The aim is to find, among 13 crystals that contain yttrium, one with a mean nearest-neighbour distance of 2.0975 Å, within a tolerance of 0.0400 Å. The calculations use PBEsol in VASP and are done one candidate at a time. The mean atomic mass of each candidate is already known and is listed below.

| candidate | structure | mean atomic mass (u) |
|---|---|---|
| LuYSc2O6 | Imm2 | 45 |
| YSbSe3 | Cc | 90 |
| Y2AlGaNi8 | Cmmm | 62 |
| Y2O3 | P4_2/mcm | 45 |
| YScSb2 | P4/mmm | 94 |
| CsYSe2 | R-3m | 95 |
| YInAg2H8 | I-4 | 36 |
| YRe2GeC | Cmcm | 109 |
| YTiAl2O6 | R3 | 29 |
| Y4As2S3 | P-6m2 | 67 |
| Cs2YAsSe | P-6m2 | 102 |
| Y3InN4 | I4/mmm | 55 |
| Y2Al3Ga3N8 | Pm | 36 |

For crystals that contain yttrium, earlier results suggest that a higher mean atomic mass usually comes with a larger mean nearest-neighbour distance, and the search follows this.

For the first candidate, Y4As2S3, the mean nearest-neighbour distance comes out as 2.7168 Å.

Since the result exceeds the target, the next choice is YInAg2H8, whose mean atomic mass of 36 u is lower. It yields 1.8782 Å.

The value lies below the target. The next candidate, LuYSc2O6, has a higher mean atomic mass of 45 u and yields 2.0966 Å.

This crystal is the one the search was for. It took three runs to find it.